Among 8 crystals of space group I-42d, I searched for one whose lattice parameter a is 5.522 Å to within 0.020 Å. Each candidate was calculated separately with r2SCAN+D4 in the unnamed code. The candidates and their known mean atomic mass are as follows.

```
candidate,mean atomic mass (u)
Ga2SiS,49.9
Hg2SeS,128.1
Cd2SeS,84.0
InAgSe2,95.2
Zn2SeS,60.4
LiGaS2,35.2
GaCuSe2,72.8
LiAlSe2,48.0
```

I guide the choice by a trend seen in earlier results for crystals of space group I-42d: those with a higher mean atomic mass mostly have a larger lattice parameter a.

Starting candidate: GaCuSe2, result 5.583 Å. Since the value exceeds the target, I took Zn2SeS, whose mean atomic mass is lower at 60.4 u. The result was 5.506 Å. That matches the target of 5.522 Å within the tolerance, so this is the crystal I was after.